The question is which pressure brings the volume per atom of Sc2AlGaO6 (Cm) to 10.773 Å³ within 0.030 Å³. I calculate this with PBE in VASP. My calculations cover 0, 2.5, 5 and 7.5 GPa and nothing else.

Starting at 0 GPa, I get 11.411 Å³. The last result was too high. Since pressure lowers the volume per atom, the target lies toward 5 GPa, and that run gave 10.968 Å³.

A linear estimate from the last two runs puts the target near 7.2 GPa, so I run at 7.5 GPa, the closest available setting. It gives 10.778 Å³. That is close enough to the target of 10.773 Å³, and the search ends here.

I collect the runs from this section in the following table, in chronological order.

| pressure (GPa) | volume per atom (Å³) |
|---|---|
| 0 | 11.411 |
| 5 | 10.968 |
| 7.5 | 10.778 |